## Searching among crystals that contain phosphorus for a target maximum atomic spin moment

The question is which of 10 crystals that contain phosphorus reaches a maximum atomic spin moment of 3.34 μB, to within 0.10 μB. Each candidate is calculated in turn using PBEsol in GPAW 26.7.0. The calculations used crystal structures that had been relaxed beforehand with PBE.

For each candidate, the density of states near the Fermi level was already available from earlier calculations:

| candidate | structure | DOS within 0.2 eV of the Fermi level (states/eV per atom) |
|---|---|---|
| Cr2AsP | P-6m2 | 0.683 |
| MnZnPI | P3m1 | 0.260 |
| Fe3Rh3AsP2 | Pm | 0.737 |
| Mn4P | Pm-3m | 0.934 |
| MnCuP | P4/nmm | 0.310 |
| Mn3FeP4 | Pm | 0.648 |
| NiSnPF | P4/mmm | 1.090 |
| MnNiPI | P3m1 | 0.534 |
| CsMn2P2 | I4/mmm | 0.675 |
| Cr2AsP | Pmn2_1 | 1.061 |

The choice was guided by earlier results for crystals that contain phosphorus, among which those with a higher density of states near the Fermi level mostly have a smaller maximum atomic spin moment.

Starting with Cr2AsP (Pmn2_1), the calculated maximum atomic spin moment is 0.35 μB. Because this is too low, we move to a lower density of states near the Fermi level and calculate MnZnPI, whose density of states near the Fermi level is 0.260 states/eV per atom. This gives 4.09 μB. Too high, so a crystal with a higher density of states near the Fermi level is tried: MnNiPI, at 0.534 states/eV per atom, which gives 3.28 μB. This is within the tolerance, and the search ended after three runs with this crystal.